Finding the share of S replaced by Se that gives LaSO (Cmce) a chosen lattice parameter b

Here the task is to find the share of S replaced by Se that brings the lattice parameter b of LaSO (Cmce) to 6.0736 Å, with a tolerance of 0.0060 Å. The runs are done with SevenNet-l3i5 in SevenNet. I can only run the calculation at 0, 25, 50, 75 and 100 %, so I will restrict the search to these settings.

Starting at 75 %, I find 6.0402 Å. The result lies below the target, and a second run is needed to find the direction. At 50 % it comes out at 6.0106 Å. Wrong direction, then. At 100 %, on the other side, the result is 6.0738 Å. That meets the target 6.0736 Å within the tolerance, and I stop.